Search for a wanted minimum direct gap among crystals that contain nitrogen

This memo describes a search among 11 crystals that contain nitrogen for a crystal whose minimum direct gap is 4.038 eV, within 0.100 eV. Each candidate is calculated in turn with HSE06@PBE in GPAW. Structural relaxation was done in advance with r2SCAN+rVV10, and these calculations start from the relaxed structures.

For each candidate, the mean atomic mass is already known and is given in the following table.

```
candidate  structure  mean atomic mass (u)
GaN         P6_3/mmc                 41.87
Al3B5P2N6       P3m1                 17.56
AlBN2          P-62m                 16.45
Al6AsN5          R32                 25.57
GaBN2          P-62m                 27.14
AlB2N3          Fmm2                 15.10
InBN2           Aem2                 38.41
BN          P6_3/mmc                 12.41
BN              Fmm2                 12.41
AlB2N3            Cm                 15.10
GaN            P-6m2                 41.87
```

Earlier results for crystals that contain nitrogen show that those with a higher mean atomic mass mostly have a smaller minimum direct gap. This guides the choice of candidates. The search begins with Al3B5P2N6. Its minimum direct gap is 0.556 eV. This is too low, so the next candidate has a lower mean atomic mass: BN (Fmm2), whose mean atomic mass is 12.41 u. It gives 5.928 eV. This is too high, so the next candidate has a higher mean atomic mass: AlBN2, whose mean atomic mass is 16.45 u. It gives 4.043 eV. The result lies within the tolerance, which makes this the crystal the search set out to find.